The goal is the biaxial strain in the (100) plane that brings the minimum direct gap of KPH2SO3 (Cm) to 4.72 eV, with a tolerance of 0.01 eV. The runs use PBE in GPAW. All calculations use structures relaxed beforehand with PBEsol. For this question, the workflow performs runs at 0, +1, +2 and +3 % and at no intermediate setting.

The first run, at 0 %, gives 4.82 eV. The first run uses a setting at the end of the available range and gives a value that is too high. Only settings on one side remain, so the next run uses +2 %, which gives 4.73 eV. After two runs, the setting +2 % gives 4.73 eV and so meets the target.